Target: a mean nearest-neighbour distance of 2.5362 Å ± 0.0030 Å for LiAlSi (half-Heusler). Setting varied: biaxial strain in the (110) plane. Method: PBEsol+D3(BJ) in VASP 6.6.1. Runs are available only at -2, -1, 0, +1 and +2 %.

Run 1 at 0 %: 2.5248 Å. The result so far is too low. Since stretching a crystal usually moves its atoms apart, the next run uses +1 %, which gives 2.5309 Å. A linear estimate from the last two runs puts the target near +1.9 %. The closest setting available is +2 %, and it yields 2.5372 Å. This meets the target of 2.5362 Å within the allowed deviation. No further runs are needed.